The question for Si (diamond) is at which thickness of a hydrogen-capped film with (111) faces its ionisation energy reaches 4.73 eV, within 0.01 eV. We are answering it with PBEsol calculations in VASP. For now, the set of settings we can run is limited to 6.3, 9.4, 12.5 and 15.7 Å.

Starting from 9.4 Å, we get 4.79 eV.

Since the value is too high and one run can't show the direction, we checked 15.7 Å as well, which gives 4.70 eV.

The target lies between the results at 9.4 Å and 15.7 Å, so we went to 12.5 Å, in between. It gives 4.73 eV.

We are now within the tolerance of the target, so no further runs are needed. In total the search took three runs.